# Crystals of space group Cm that contain selenium: selection by band gap

The search covers 9 crystals of space group Cm that contain selenium and seeks a band gap of 1.771 eV, within 0.070 eV. Each step is one r2SCAN calculation in GPAW. Known beforehand is the mean atomic mass of every candidate:

```
candidate       mean atomic mass (u)
Cd5HgSeS5                      83.49
Cd2Cu4Si2TeSe7                 75.97
Zn3HgTe2Se2                   101.23
Zn3CdTeSeS2                    72.41
Mg3ZnSe3S                      50.91
NaLiY2Se4                      65.45
Pb6Te3SeS2                    147.42
ZnHg5Te3Se3                   140.67
GaAgTeSe                       96.04
```

Earlier results for crystals of space group Cm that contain selenium show that those with a higher mean atomic mass mostly have a smaller band gap. This guides the choice.

1. The first candidate is ZnHg5Te3Se3. Its band gap comes out as 0.000 eV.
2. The result is below the target. A lower mean atomic mass is needed, so Cd2Cu4Si2TeSe7 (75.97 u) comes next and gives 0.000 eV.
3. Since the value is too low, the next candidate has a lower mean atomic mass: Mg3ZnSe3S, with 50.91 u. Result: 2.829 eV.
4. The last two results give a linear estimate of about 60.28 u for the mean atomic mass. Among the rest, NaLiY2Se4 (65.45 u) is nearest. It gives 1.787 eV.

With this result the target 1.771 eV is met, and this crystal is the answer.